We search for the biaxial strain in the (001) plane that brings the density of Cu3Au (Cu3Au type) to 12.254 g/cm³ within 0.010 g/cm³, using r2SCAN in VASP. Runs are available at -1.6, -0.8, 0, +0.8 and +1.6 % and at no other setting.

Our first run uses 0 % and returns 12.326 g/cm³. The value so far is too high. Since stretching a crystal usually lowers its density, the search moves to +1.6 %, which gives 12.221 g/cm³. Drawing a straight line through the last two results places the target near +1.10 %. We take +0.8 %, the nearest setting we can use, and obtain 12.273 g/cm³. Settings +0.8 % and +1.6 % are neighbours, and their results enclose the target of 12.254 g/cm³. Neither result lies within the tolerance, so the search stops without a match. The nearest result belongs to +0.8 % (12.273 g/cm³), and a straight line between the two reaches 12.254 g/cm³ at roughly +1.09 %.